Using PBE+D3(BJ) in CP2K 2026.2, we calculate the minimum direct gap of 8 crystals of space group P3m1 one by one until one reaches 0.207 eV, within 0.050 eV. All structures were first relaxed with PBEsol. Only then were the listed properties calculated, with a different method.

Each candidate's mean atomic mass is known from the start and appears in the following table.

```
candidate,mean atomic mass (u)
Zn3Cd2HgSe6,91.3
Zn3Cd2HgTe6,115.6
AlGaInP3,50.7
LaZnAgAs2,92.4
Mg3Zn2CdO6,34.3
MgZnO2,30.4
Zn3Cd2HgS6,67.8
AlGa2Sb3,88.6
```

To choose among the candidates, we use what earlier results for crystals of space group P3m1 show: a higher mean atomic mass mostly comes with a smaller minimum direct gap. We begin with Mg3Zn2CdO6. Its minimum direct gap comes out as 1.584 eV. Since the result lies above the target, we turn to a crystal with a higher mean atomic mass. This is LaZnAgAs2, at 92.4 u, and it gives 0.222 eV. The search ends with this crystal, after two runs.